Suppose a mean nearest-neighbour distance of 2.8597 Å is required, within 0.0200 Å. Which of 9 crystals that contain bismuth provides it? We calculate candidates one at a time, using UPET with PET-OMAD-S. The mean atomic mass of each candidate is already known and listed below.

| candidate | mean atomic mass (u) |
|---|---|
| CaCd2BiAs (P3m1) | 109.8 |
| CsKAgBiI4Br2 (I-4m2) | 115.6 |
| Tl2BiSbS4 (C2/m) | 108.5 |
| CdSnBiAs (R3m) | 128.8 |
| Au2Bi (cubic Laves) | 201.0 |
| GaTl5Bi6 (I4/mmm) | 195.5 |
| Li4Mg4BiAs3 (P-43m) | 46.6 |
| In2Ag2Bi (Cm) | 130.9 |
| PbBi (rock salt) | 208.1 |

For crystals that contain bismuth, a higher mean atomic mass mostly goes with a larger mean nearest-neighbour distance, as earlier results show. We use this to choose.

To start, we take Li4Mg4BiAs3, which gives 2.7091 Å.

To bring the value up, the next candidate has a higher mean atomic mass: Tl2BiSbS4 (108.5 u). It returns 2.8575 Å.

This is the crystal we were looking for, so the search ends.